My aim was to find the share of Zn replaced by Cu for which the mean nearest-neighbour distance of ZnO (rock salt) comes to 2.115 Å with an accuracy of 0.004 Å. I did this with PBEsol in VASP 6.6.1. Runs were possible only at 0, 25, 50, 75 and 100 %, so I had to choose from these values.

For a starting point I chose 0 %. This gave 2.137 Å.

Since I had started at one end of the range and the result was too high, I could only move in one direction. I chose 50 % next, and it gave 2.108 Å.

The target lay between the results at 0 % and 50 %, so I tried 25 %, which lies between them. It gave 2.126 Å.

So the search ended here. The settings 25 % and 50 % are next to each other, and their results bracket 2.115 Å without either being close enough. I report 50 % as the closest, with 2.108 Å. Drawing a straight line between the two results, I estimate that the target would be reached at about 40 %.